This section records a search among 11 crystals that contain antimony for one with a maximum zone-centre phonon frequency without LO shift of 222.3 cm⁻¹, within 20.0 cm⁻¹. Each candidate was calculated in turn with SevenNet-0 in SevenNet. I start from the bulk moduli obtained in earlier calculations, which the table below gives for each candidate.

| candidate | structure | bulk modulus (GPa) |
|---|---|---|
| Ca2SbF | P4/mmm | 43.14 |
| Al3SbAs2 | Cm | 60.33 |
| ZnSiSb2 | P3m1 | 50.36 |
| ScAl2SbO6 | R3 | 141.16 |
| Co2SbAs | Cm | 134.76 |
| B6Sb2AsP3 | Pm | 126.73 |
| AlGaIn2Sb4 | P3m1 | 39.79 |
| Al2B3Sb5 | Imm2 | 78.00 |
| CaYSbS | P4/mmm | 52.35 |
| Ga5Sb4As | Imm2 | 43.06 |
| LiSbSe2 | R-3m | 37.94 |

I relied on a trend seen in earlier results for crystals that contain antimony: where the bulk modulus is higher, the maximum zone-centre phonon frequency without LO shift is mostly higher as well. My first calculation was for AlGaIn2Sb4. The result is 272.0 cm⁻¹. Too high, so I looked for a lower bulk modulus and took LiSbSe2 (37.94 GPa). The result is 216.9 cm⁻¹. This crystal meets the target of 222.3 cm⁻¹, and I ended the search here.